## Adjusting biaxial strain in the (0001) plane to reach a target in-plane stress for Li3N (P6/mmm)

Goal: an in-plane stress of 2.7 GPa for Li3N (P6/mmm), within 0.3 GPa, by adjusting the biaxial strain in the (0001) plane. All runs use PET-OMAD-S in UPET. In this workflow I am limited to the settings -2, -1, +1 and +2 %.

The run at +1 % comes first and gives 1.3 GPa.

The value so far is too low. Since more stretching needs more tensile stress, I moved to +2 %, which gave 2.8 GPa.

The value is within the tolerance, which completes the search in two runs.

Between the runs, the value would pass exactly 2.7 GPa near +1.93 %.